Among 10 crystals of space group I4_1/amd, one was sought with a minimum direct gap of 2.5 eV, within 0.1 eV. The PBE calculations, run in FLEUR, took one candidate at a time. The calculations started from structures that had already been relaxed with PBEsol. The known mean atomic mass of the candidates is shown in the following table.

| candidate | mean atomic mass (u) |
|---|---|
| ZrO2 | 41.07 |
| LiScO2 | 20.97 |
| GeO2 | 34.88 |
| SiO2 | 20.03 |
| LiGaO2 | 27.17 |
| SnO2 | 50.24 |
| NaLaS2 | 56.51 |
| ScInN2 | 46.95 |
| HfSnO4 | 60.20 |
| YInN2 | 57.94 |

Among crystals of space group I4_1/amd, a higher mean atomic mass had mostly gone together with a smaller minimum direct gap in earlier results. The search made use of this. LiGaO2 was calculated first. Its minimum direct gap came to 3.8 eV. That was too high, so the next candidate had a higher mean atomic mass: ZrO2, with 41.07 u. It gave 4.2 eV. Contrary to the rule of thumb, ZrO2 took the value further from the target. The mean atomic mass alone did not decide the outcome, and the search continued. Since the value was above the target, NaLaS2 was tried next, with a higher mean atomic mass of 56.51 u. The result was 2.5 eV. With that result, the search had found its crystal after three runs.